Tuning the transverse strain of Al2B4Sb2As3P (Cm) by strain along [010] under uniaxial stress

The task is to determine the strain along [010] under uniaxial stress that brings the transverse strain of Al2B4Sb2As3P (Cm) to −0.44 %, allowing a deviation of 0.06 %. Each run is a PBEsol calculation in the unnamed code. Consider only -3, -1.5, +1.5 and +3 %, since runs at any other setting are not possible here.

A first calculation at −1.5 % gives 0.27 %. With the value too high, the next setting is chosen on the side indicated by the fact that a crystal that is stretched in one direction usually shrinks across it. This is +3 %, and the result is −0.56 %. The results at −1.5 % and +3 % bracket the target. A run at +1.5 % follows and gives −0.28 %. The settings +1.5 % and +3 % are neighbours, and the target −0.44 % lies between their results, but neither result is within the tolerance. The closer of the two is +3 %, with −0.56 %. Linear interpolation between the two results reaches the target at about +2.4 %.